**Worked exercise: setting the minimum direct gap of GeSe (single layer) through the strain along the line at right angles to a shortest lattice vector under uniaxial stress**

The exercise asked at which strain along the line at right angles to a shortest lattice vector under uniaxial stress the minimum direct gap of GeSe (single layer) reached 0.79 eV, within 0.01 eV. Calculations with LDA in FLEUR were used to answer it. All crystal structures had been relaxed beforehand with PBEsol. Only -2, -1, 0, +1 and +2 % were open to calculation, so the answer had to be chosen from among these values.

The first run, at 0 %, gave 0.87 eV. Too high, but one run alone did not reveal which way to move. A run at −1 % followed and gave 0.83 eV.

Treating the last two results as lying on a straight line gave an estimate of about −2.0 %, so the next run was made at −2 %, yielding 0.79 eV. This fell within the tolerance, so the search was complete after three runs.